Task: find the pressure that brings the change in volume per atom of InTe (rock salt) to -10.5 %. The result may deviate by 0.4 %. We compute with PBE in CP2K. Only the following settings can be computed: 1.5, 3, 4.5 and 6 GPa.

The search begins at 4.5 GPa. This gives -8.6 %. The result exceeds the target. We need a second point to see the trend. At 6 GPa, the value is -10.7 %. The run at 6 GPa gives -10.7 %, which meets the target. In total, two runs were made. Interpolated between runs, the exact target of -10.5 % lies near 5.86 GPa.